The in-plane stress of NiCu4Ag2Pt (P4/mmm) depends on the biaxial strain in the (001) plane. We seek the setting that gives 0.752 GPa, within 0.100 GPa, using calculations with EAM in LAMMPS. Runs may be carried out at -2.4, -1.2, +1.2 and +2.4 %, and at no other settings.

The first run, at -1.2 %, gives -0.598 GPa. We know from physics that more stretching needs more tensile stress. With the present value too low, the appropriate next setting is +1.2 %, and the calculation there gives 0.805 GPa. The result therefore meets the target within the tolerance. In total, two runs were needed. An interpolation between the runs places the exact value 0.752 GPa at roughly +1.11 %.